The search covers 8 crystals of space group Pmm2 that contain oxygen, and ends when a candidate with a band gap of 1.6 eV, within 0.1 eV, is found. Each LDA calculation is done in VASP 6.6.1. Structural relaxation was carried out separately, with r2SCAN, before these values were calculated.

The table below gives the known mean atomic mass of every candidate.

```
candidate,mean atomic mass (u)
CaTi2PbO6,43.9
BaTi2PbO6,53.6
TiSi2Ge4SnO16,32.1
ScNbPb2O6,64.8
SiGe2SnO8,35.0
BaSrTi2O6,41.7
SrTi2PbO6,48.7
MgTi2PbO6,42.3
```

The choice is guided by earlier results for crystals of space group Pmm2 that contain oxygen: in these, the band gap is mostly larger where the mean atomic mass is higher. Starting with SiGe2SnO8, the result is 1.9 eV. The result exceeds the target, so a crystal with a lower mean atomic mass is needed. TiSi2Ge4SnO16, with 32.1 u, gives 1.5 eV. This is the crystal that matches 1.6 eV, so the search finishes here.